**Screening crystals that contain hydrogen for a target bulk modulus**

There are 10 crystals that contain hydrogen. We need one with a bulk modulus of 54.07 GPa within 1.00 GPa. Each candidate is run separately with r2SCAN in GPAW.

From earlier calculations, the formation energy of every candidate is known. It is listed below.

\begin{tabular}{lrr}
\hline
candidate & structure & formation energy (eV/atom) \\
\hline
NaLiPtH4 & I-4m2 & -0.44 \\
Li2PdH4 & I4/mmm & -0.35 \\
KMgBiH6 & P3m1 & 0.09 \\
SrScGeH & P-6m2 & -0.68 \\
Na3LiH4 & Pm-3m & -0.29 \\
RbTlH2 & P4/mmm & 0.17 \\
SrAlGeH & P3m1 & -0.61 \\
LiH & rock salt & -0.46 \\
Al3GaH12 & R-3m & 0.03 \\
NiH & rock salt & 0.00 \\
\hline
\end{tabular}

The choice follows a trend seen in earlier results. For crystals that contain hydrogen, those with a higher formation energy mostly have a lower bulk modulus. Na3LiH4 is calculated first and gives 27.12 GPa. Below target. Next candidate: LiH, whose formation energy is lower at −0.46 eV/atom. Result: 35.35 GPa. The result is below target. We move to a lower formation energy and pick SrAlGeH (−0.61 eV/atom). Result: 54.02 GPa. This is the crystal that was looked for. The search ends after three runs.